Setting the biaxial strain in the (0001) plane for a target minimum direct gap in WSe2 (P6_3/mmc)

For WSe2 (P6_3/mmc), the goal is a minimum direct gap of 1.342 eV, with a tolerance of 0.010 eV. The setting to vary is the biaxial strain in the (0001) plane, and each run is a rev-vdW-DF2 calculation in VASP. The available runs cover 0, +0.75, +1.5 and +2.25 % and nothing in between.

The search opens at 0 %, where the result is 1.516 eV.

An extreme setting was tried first, and the result was too high. The settings on the far side of it do not exist, so the search turns to +1.5 %. This run gives 1.342 eV. This result falls inside the tolerance, and the search stops here.